## Adjusting share of Ti replaced by Zr to bring Ti2CN (R-3m) to a target lattice parameter a

Question: at which share of Ti replaced by Zr does the lattice parameter a of Ti2CN (R-3m) reach 3.103 Å, within 0.004 Å? I answer it with PBE calculations in VASP 6.6.1. Runs are possible at 0, 7.14, 12.5 and 25 % only, so I have to work with those points.

Run 1, at 12.5 %, gives 3.070 Å. The value is below the target, but one point is not enough to know which way to go. At 7.14 % I get 3.053 Å.

The linear estimate from the last two runs is about 22.9 %. Nearest setting available: 25 %. Result: 3.105 Å. The result matches the target of 3.103 Å closely enough, so I end the search.